### Selecting from crystals of space group R-3c by elastic constant C44

Goal: among 11 crystals of space group R-3c, a crystal with an elastic constant C44 of 85.31 GPa (within 4.00 GPa). Each candidate was run singly with SevenNet-l3i5 in SevenNet. Known from previous calculations, the volume per atom of the candidates was as follows.

```
candidate  volume per atom (Å³)
CuBiO3                     13.9
Al2O3                       8.8
CuPd2Sn3                   20.3
Zr3C2                      15.7
AlInO3                     10.3
Sr4ZrO6                    16.3
NbCuO3                     11.4
LiTaO3                     11.0
CdCS3                      21.1
Ca4ZrO6                    14.2
GaInSe3                    25.1
```

Earlier results for crystals of space group R-3c showed that those with a larger volume per atom mostly had a lower elastic constant C44. This guided the choice of candidates.

A first calculation on Al2O3 gave an elastic constant C44 of 127.81 GPa.

Result too high. Moved to a larger volume per atom with Ca4ZrO6 (14.2 Å³): 42.88 GPa.

A straight line through the last two results put the target at a volume per atom of about 11.5 Å³. Of those left, NbCuO3 came nearest (11.4 Å³) and gave 57.14 GPa.

Result too low. Moved to a smaller volume per atom with AlInO3 (10.3 Å³): 86.59 GPa.

Its result lay within the tolerance, so this was the crystal looked for. The search ended after four runs.